# Searching crystals that contain cadmium for a target effective electron mass

Among 11 crystals that contain cadmium, we seek one with an effective electron mass of 0.28 mₑ within 0.02 mₑ. The calculations use r2SCAN as implemented in GPAW, one candidate at a time. We used structures relaxed previously with PBE.

Known values of the minimum direct gap, from earlier calculations, are listed for each candidate in the table.

```
candidate	minimum direct gap (eV)
Cd2GeSnO6 (R3)	1.165
In2CdO4 (spinel)	1.448
ZnCdTe2 (P3m1)	1.124
Mg2ZnCdS4 (P4mm)	1.841
CdSnF6 (R-3)	4.630
In2CdS4 (spinel)	1.683
Li4CdP2 (R-3m)	1.705
CdTe (wurtzite)	1.095
Mg2ZnCdO4 (P4mm)	2.325
Cs2CdHgCl6 (Fm-3m)	1.120
Zn3CdO4 (Amm2)	0.704
```

Earlier results for crystals that contain cadmium show that a larger minimum direct gap mostly goes with a larger effective electron mass. This trend guides the choice of candidates.

Our first candidate, Zn3CdO4, yields 0.15 mₑ. Since the value is below the target, we try In2CdO4, with a larger minimum direct gap of 1.448 eV. This gives 0.18 mₑ. The value lies below the target, so we move to a larger minimum direct gap. Mg2ZnCdO4 has 2.325 eV and gives 0.28 mₑ. The target, 0.28 mₑ, is thus met by this crystal. In total the search took three runs.